Which of the films that contain phosphorus meets the ionisation energy target

Goal: find which of 9 films that contain phosphorus has an ionisation energy of 5.47 eV, within 0.02 eV. The ionisation energy is calculated for one candidate at a time with optB86b-vdW in VASP. The crystal structures had been relaxed with r2SCAN before these calculations.

Earlier calculations give the band gap of every candidate:

```
candidate,crystal structure,film,band gap (eV)
InB3Sb2P2(11-20),R3m,9.3 Å,0.4
Al2BAsP2(100),I-4m2,7.3 Å,0.2
AlInP2(100),P-4m2,10.0 Å,1.0
HgP4(010),P2_1/c,15.6 Å,0.5
InBP2(11-20),R3m,3.6 Å,1.2
Na3PN2O6(010),Imm2,15.7 Å,2.4
BaZn2P2(100),I4/mmm,7.9 Å,0.4
In3SbAsP(010),Cm,4.4 Å,1.4
AlGaPN(11-20),P3m1,3.5 Å,2.5
```

Guide for the choice: in earlier results for films that contain phosphorus, band gap and ionisation energy mostly rise together, a larger band gap with a higher ionisation energy.

1. The search begins with Al2BAsP2(100), whose ionisation energy is 5.04 eV.
2. That is below the target, so the next candidate should have a larger band gap: AlInP2(100), whose band gap is 1.0 eV. It gives 5.43 eV.
3. A linear estimate from the last two results points to a band gap near 1.1 eV. The closest remaining candidate is InBP2(11-20), at 1.2 eV, which gives 5.47 eV.

The search ends here, with this crystal as the answer.